Wanted is the pressure at which the mean nearest-neighbour distance of AlIn2Cu3O6 (C2/m) comes to 1.9097 Å, give or take 0.0020 Å. The answer comes from calculations with PBE in VASP 6.6.1. The available settings are limited to 0, 3, 6 and 12 GPa.

At 0 GPa, the first calculation gives 1.9200 Å. So far the value is too high. It is known that pressure usually brings the atoms closer together. This points to 3 GPa as the next setting. The result is 1.9099 Å. This matches the target of 1.9097 Å within the tolerance. The search stops here.